For ZrHfO4 (Pc), the mean nearest-neighbour distance depends on the biaxial strain in the (001) plane. The aim is to find the setting that gives 2.0670 Å within a tolerance of 0.0006 Å, and PET-MAD-S 1.6 calculations in UPET are used for this. It is assumed that runs are possible at -1.5, -1, -0.5 and 0 % and at no other settings.

A first run is made at −1.5 %, and a value of 2.0556 Å is obtained. The next setting is fixed by the observation that stretching a crystal usually moves its atoms apart. As the present value is too low, the run is made at −0.5 %. It gives 2.0636 Å. A straight-line estimate from the last two runs gives approximately −0.07 %. The nearest possible setting, 0 %, is taken, and a value of 2.0668 Å results. This value is accepted, as it lies within the tolerance of the target.